At what pressure does Ta3VO10 (Pm) have a lattice parameter a of 6.1482 Å, within 0.0050 Å? Calculations with PBEsol in VASP answer this. Calculations are available only at the following settings: 0, 2, 4, 6 and 8 GPa.

Starting at 8 GPa yields 6.0518 Å.
Given that pressure usually shortens the lattice parameters, and that the present result is too low, the search continues with 4 GPa. The value there is 6.0815 Å.
Moving further in the same direction, to 2 GPa, gives 6.1051 Å.
On a straight line through the previous two results the target falls at about -1.7 GPa. Running at 0 GPa, the nearest setting, gives 6.1462 Å.
Here the result is close enough to 6.1482 Å to fall within the tolerance, which ends the search.

The table below gives every run in the sequence in which it was performed.

```
pressure (GPa)	a (Å)
8	6.0518
4	6.0815
2	6.1051
0	6.1462
```